## Search among crystals with the rock-salt structure for a set elastic constant C44

Using SIESTA with PBE, candidates among 13 crystals with the rock-salt structure are calculated one by one until one has an elastic constant C44 of 61.38 GPa, within 2.00 GPa. Listed here: mean nearest-neighbour distance for every candidate, taken from earlier calculations.

| candidate | mean nearest-neighbour distance (Å) |
|---|---|
| LaSe | 3.0680 |
| SnS | 2.9404 |
| MoC | 2.1871 |
| LaS | 2.9536 |
| ScAs | 2.7455 |
| ScSb | 2.9480 |
| SnTe | 3.2144 |
| GeSe | 2.8688 |
| CsF | 3.0325 |
| LaTe | 3.2504 |
| RbF | 2.8603 |
| PbS | 3.0202 |
| SrO | 2.5939 |

Earlier results for crystals with the rock-salt structure show that those with a larger mean nearest-neighbour distance mostly have a lower elastic constant C44. This guides the choice.

Beginning with ScSb gives 23.22 GPa. The result lies below the target. The next candidate therefore has a smaller mean nearest-neighbour distance: SrO, at 2.5939 Å, which gives 60.10 GPa. Close enough to 61.38 GPa, so this crystal is the answer. Stopped after two runs.